## Screening crystals that contain chlorine for a target volume per atom

Among 9 crystals that contain chlorine, which one has a volume per atom equal to 19.50 Å³, to within 0.20 Å³? We answer this by calculating the volume per atom of candidates in turn, using rev-vdW-DF2 in VASP 6.6.1. The table lists the candidates together with their mean atomic masses, which are already known.

```
candidate	structure	mean atomic mass (u)
CdPbCl4	P2/m	76.9
Sr3Co2Se5Cl2	I4/mmm	70.5
Rb2PtCl6	Fm-3m	64.3
Mg2PCl	R3m	28.8
Na2BrCl	P4/mmm	40.3
Sr3As4P2Cl4	P3m1	58.9
Na4NCl	P-6m2	23.6
CdPb2Cl6	P3m1	82.2
SnCl2	CdI2 type	63.2
```

Previous results for crystals that contain chlorine suggest that a higher mean atomic mass generally accompanies a larger volume per atom. The choice of candidate is guided by this.

For the first candidate, Sr3As4P2Cl4, we obtain a volume per atom of 25.39 Å³. Too high, so a lower mean atomic mass is wanted. We take Na4NCl (23.6 u), which yields 19.59 Å³. With this result we have found the crystal sought, and the search ends.